**Target lattice parameter a of TaGeSnC (P3m1): search over pressure**

Runs with PET-MAD-S 1.6 in UPET determine at which pressure the lattice parameter a of TaGeSnC (P3m1) comes to 3.4759 Å, within 0.0050 Å. The settings open to calculation are 0, 2, 4 and 6 GPa, and no others.

First run at 6 GPa: 3.3839 Å. The current value is too low. It is known that pressure usually shortens the lattice parameters. The next setting is therefore 4 GPa, giving 3.4235 Å.

Taking the last two runs as a straight line, the target falls at about 1.4 GPa. The closest setting available, 2 GPa, yields 3.4522 Å. A linear estimate through the last two results gives about 0.3 GPa. Nearest available is 0 GPa: 3.4753 Å. This meets the target within the tolerance. The search ends after four runs.